Target: a uniaxial stress of 1.4 GPa ± 0.2 GPa for AlGa4As5 (Cm). Parameter varied: strain along [010] under uniaxial stress. Method: GFN1-xTB, tblite. The protocol allows calculations at -2, -1, +1 and +2 % and at no intermediate or further settings.

Starting at -1 %, the calculation yields -0.8 GPa. At this stage the result is too low, and more stretching needs more tensile stress. Setting +1 % is therefore run next. It gives 0.7 GPa.

Drawing a straight line through the two latest results puts the target near +1.9 %, so the next run is at +2 %. It gives 1.4 GPa. This meets the target of 1.4 GPa within the tolerance, and the search stops here.

The runs described above are listed below in the order in which they were carried out.

```
strain (%)  uniaxial stress (GPa)
-1                           -0.8
1                             0.7
2                             1.4
```